Runs with r2SCAN+D3(BJ) in the unnamed code are used to find the pressure at which SeC2S2N2 (Pnma) has a lattice parameter c of 4.2514 Å, to within 0.0080 Å. Calculations are available only at the following settings: 0, 0.5, 1 and 1.5 GPa.

The search begins at 0 GPa, which gives 4.3144 Å.

It is known that pressure usually shortens the lattice parameters. With the current value too high, the next run therefore uses 0.5 GPa and returns 4.2489 Å.

That is close enough to 4.2514 Å, and no further runs are made. In total two runs were needed.

Between the runs, interpolation puts exactly 4.2514 Å at about 0.481 GPa.